Setting the uniaxial stress of SiSn (P-3m1) through adjustment of the strain along [11-20] under uniaxial stress

The aim is to find the strain along [11-20] under uniaxial stress at which the uniaxial stress of SiSn (P-3m1) reaches −1.1 GPa, to within 0.2 GPa. This is answered with r2SCAN calculations in VASP. The set of permitted settings is limited to -2, -1, +1 and +2 %, and any run must use one of these.

A first calculation at −2 % returns −2.3 GPa. The value so far is too low. Since more stretching needs more tensile stress, the next setting lies on the side this indicates, and +1 % gives 1.1 GPa.

Fitting a straight line to the last two results puts the target at roughly −0.9 %. The closest setting that can be used is −1 %, and it gives −1.1 GPa. The target is reached to within tolerance, and the search ends.

For reference, the runs are summarised below in the sequence in which they were made.

| strain (%) | uniaxial stress (GPa) |
|---|---|
| −2 | −2.3 |
| 1 | 1.1 |
| −1 | −1.1 |